This brief searches 12 crystals that contain tin for one whose Fermi velocity is 2.2 ×10⁵ m/s, to within 0.4 ×10⁵ m/s. Each candidate is calculated in turn with PBE, using VASP.

The table lists the mean nearest-neighbour distance of each candidate, taken from earlier calculations.

\begin{tabular}{lr}
\hline
candidate & mean nearest-neighbour distance (Å) \\
\hline
RuSnAs2 (R3m) & 2.465 \\
Mn2CoSn (F-43m) & 2.654 \\
MoGeSnC (P3m1) & 2.176 \\
TiSiSnC (P3m1) & 2.105 \\
CuRh2Sn (Heusler) & 2.692 \\
SnBi (R-3m) & 3.476 \\
CuSn2 (I4/mmm) & 2.888 \\
ErAuSn (half-Heusler) & 2.935 \\
GeSn (I-4m2) & 2.883 \\
LiSnTeSe (R3m) & 2.864 \\
Pd2SnBi (P-6m2) & 2.807 \\
CuHg2Sn (Heusler) & 3.073 \\
\hline
\end{tabular}

Earlier results for crystals that contain tin show that those with a larger mean nearest-neighbour distance mostly have a higher Fermi velocity. This guides the choice of candidates.

The first candidate is Pd2SnBi, and its Fermi velocity comes out as 7.7 ×10⁵ m/s. To bring the value down, the search moves to a smaller mean nearest-neighbour distance. With 2.176 Å, MoGeSnC is chosen, and it gives 4.0 ×10⁵ m/s. Too high. A smaller mean nearest-neighbour distance should help, so TiSiSnC (2.105 Å) comes next and yields 1.9 ×10⁵ m/s. With this result, the search has found its crystal after three runs.